Objective: a mean nearest-neighbour distance of 3.2131 Å ± 0.0050 Å for PbSe (CsCl type), reached by adjusting the pressure. Method: HSE06, run in the unnamed code. The available settings are limited to 0, 2, 4 and 6 GPa, and no runs are possible in between.

A first run at 0 GPa gives a value of 3.2477 Å. The result so far is too high, and pressure usually brings the atoms closer together. On that basis the search continues with 4 GPa, which returns 3.1781 Å. By a linear estimate the target lies at about 2.0 GPa. The nearest setting, 2 GPa, is run next and gives 3.2096 Å. This agrees with the target within tolerance, which ends the search.